Tuning the density of GaS (P6_3/mmc) by varying the biaxial strain in the (0001) plane

To find the biaxial strain in the (0001) plane at which GaS (P6_3/mmc) has a density of 3.85 g/cm³ (within 0.01 g/cm³), I ran LDA calculations in CP2K 2026.2. We can run the calculations at 0, +1.5, +3 and +4.5 % and at no other setting.

The first run is at 0 % and gives 4.09 g/cm³. So far the value is too high. The next setting follows from the fact that stretching a crystal usually lowers its density, which points to +3 %. Its result is 3.93 g/cm³. The straight line through the two most recent points crosses the target at about +4.5 %. Running at +4.5 %, the nearest option, gives 3.85 g/cm³. That meets the target of 3.85 g/cm³: at +4.5 % the value is 3.85 g/cm³, after three runs in total.